Finding a crystal with a set Debye temperature among crystals that contain molybdenum

Out of 12 crystals that contain molybdenum, we wanted the one whose Debye temperature is 776 K, give or take 20 K. Each candidate was calculated in turn with r2SCAN, using GPAW.

Before starting, we already had the mean atomic mass for all candidates, given in the following table.

```
candidate	structure	mean atomic mass (u)
WMo	CsCl type	139.90
MoB2	P6/mmm	39.19
WMo	Cmmm	139.90
Cd6Mo	Fm-3m	110.06
Zn6Mo	Fm-3m	69.75
MoB3	R-3m	32.09
AlRu2Mo	Heusler	81.27
MoSi2	I4/mmm	50.71
MoSi2	P6_222	50.71
MoB2	P6_3/mmc	39.19
NbAl6Mo	Cmmm	43.84
VMoSi2Ge2	Aem2	58.05
```

The choice is guided by earlier results for crystals that contain molybdenum: in those, a higher mean atomic mass mostly came with a lower Debye temperature.

1. For the first run I took NbAl6Mo, and the result is 612 K.
2. The value is too low. Going to a lower mean atomic mass leads to MoB3 at 32.09 u, which gives 988 K.
3. This is more than the target, which points toward a higher mean atomic mass. MoB2 (P6/mmm), with 39.19 u, gives 768 K.

This crystal is the answer, since its result is within the tolerance of the target.